Target: density of MoO3 (P2_1/m) equal to 4.63 g/cm³ (tolerance 0.01 g/cm³). Varied: strain along [001] under uniaxial stress. Method: rVV10, the unnamed code. No runs are provided outside the set -1.5, -0.75, 0, +0.75 and +1.5 %.

At +1.5 %, the first calculation yields 4.58 g/cm³. The current value is too low. Since stretching a crystal usually lowers its density, the next setting is +0.75 %, which gives 4.60 g/cm³.

Continuing in the same direction, the run at 0 % gives 4.63 g/cm³. This is within the tolerance, and the search ends.